# Picking a crystal by its maximum zone-centre phonon frequency without LO shift among crystals of two elements

Out of 8 crystals of two elements, we want the one with a maximum zone-centre phonon frequency without LO shift of 226.80 cm⁻¹, within 10.00 cm⁻¹. Candidates are calculated in turn with PET-OMat-S+D3(BJ), using UPET 0.3.1. We already have the volume per atom for all candidates from earlier calculations. Here they are.

| candidate | structure | volume per atom (Å³) |
|---|---|---|
| GaSb | wurtzite | 28.8 |
| BaSe3 | C2/m | 28.8 |
| SiSe2 | rutile | 21.0 |
| GaP | wurtzite | 20.2 |
| Sc2Se3 | R-3m | 23.5 |
| Fe2Si3 | P-4c2 | 11.6 |
| AlN | wurtzite | 10.4 |
| SnS2 | CdI2 type | 22.6 |

Earlier results for crystals of two elements show that those with a larger volume per atom mostly have a lower maximum zone-centre phonon frequency without LO shift. We use this to choose the next candidate.

The first candidate is Sc2Se3, and its maximum zone-centre phonon frequency without LO shift comes out as 294.09 cm⁻¹. Too high, which points to a larger volume per atom. GaSb, at 28.8 Å³, gives 221.32 cm⁻¹. That is close enough to 226.80 cm⁻¹. This crystal is the answer, and the search took two runs.